Search over the biaxial strain in the (0001) plane for a target volume per atom of Cd5SeS4 (R3m)

Using PET-OMAD-S in UPET 0.3.1, we searched for the biaxial strain in the (0001) plane at which the volume per atom of Cd5SeS4 (R3m) came to 25.23 Å³, within 0.03 Å³. The only settings at which runs could be carried out were -1, -0.5, 0, +0.5 and +1 %.

The search began at 0 %, with a result of 25.39 Å³.

At this point the value was too high. From physics, stretching a crystal usually gives it more volume. Following this, -0.5 % was run next and gave 25.25 Å³. This result was close enough to the target of 25.23 Å³, and the search was stopped after two runs.